### Search over pressure for a chosen volume per atom of NiAs (NiAs type)

I want the pressure at which NiAs (NiAs type) has a volume per atom of 12.8 Å³, to within 0.1 Å³. The runs are PBEsol calculations in VASP. The settings available to me are 0, 5, 10 and 15 GPa, and no others.

Starting point: 0 GPa, giving 13.9 Å³. The last result is too high, and pressure lowers the volume per atom. I therefore chose 10 GPa as the next setting. Result: 13.1 Å³. Taking the last two points as a straight line puts the target at roughly 13.7 GPa, so I go to 15 GPa, the nearest setting. It gives 12.8 Å³. 15 GPa meets the target: 12.8 Å³, after three runs.